Which crystal should we pick? The candidates are 10 crystals of space group Fm-3m. The goal is a bulk modulus of 169.69 GPa, within 6.00 GPa. We compute the bulk modulus of each candidate separately, with PET-OMat-S in UPET 0.3.1. The table below lists the volume per atom for each candidate. These values come from earlier calculations.

| candidate | volume per atom (Å³) |
|---|---|
| K2ReBr6 | 33.6 |
| MnNi6Sn | 12.1 |
| Ti6AgAu | 17.0 |
| Tl2SiF6 | 18.0 |
| K2ReCl6 | 28.3 |
| Sr2GaBiO6 | 13.7 |
| AlPd7 | 15.1 |
| ZrNiF6 | 16.5 |
| Li3As | 14.3 |
| K2ReI6 | 42.4 |

Among crystals of space group Fm-3m, a larger volume per atom mostly goes with a lower bulk modulus. This guides our choice. Our first calculation is for AlPd7. It gives 161.80 GPa. Since the value is too low, a crystal with a smaller volume per atom is chosen next. This is Sr2GaBiO6, with 13.7 Å³, and it gives 126.18 GPa. Sr2GaBiO6 did not behave as the rule of thumb predicts. Its result lies further from the target. So more than the volume per atom is at play. On to the next step. To bring the value up, the next candidate has a smaller volume per atom: MnNi6Sn (12.1 Å³). The result is 166.54 GPa. So this is the crystal that matches the target of 169.69 GPa. The search ends.